Calculations with CP2K, using PBE, are employed to determine the share of Ge replaced by Si at which the lattice parameter a of AlMoGe (P3_212) equals 4.8408 Å to within 0.0070 Å. Calculations are, however, available only at 0, 33.3, 66.7 and 100 %, so the answer must be drawn from these settings alone.

A first calculation at 100 % produces 4.7543 Å.

At the extreme setting tried first, the value came out too low. This leaves only the settings on one side of it, and of these 33.3 % is the next to be tried, yielding 4.8252 Å.

Since the previous step fell short, the setting is advanced to 0 %, where the result is 4.8608 Å.

The available settings do not permit the target to be met. The results for 0 % and 33.3 %, which are neighbours, lie on either side of 4.8408 Å, yet each misses it by more than the tolerance. 33.3 % gives the closest value, 4.8252 Å. A straight line between the two results crosses the target at around 19 %.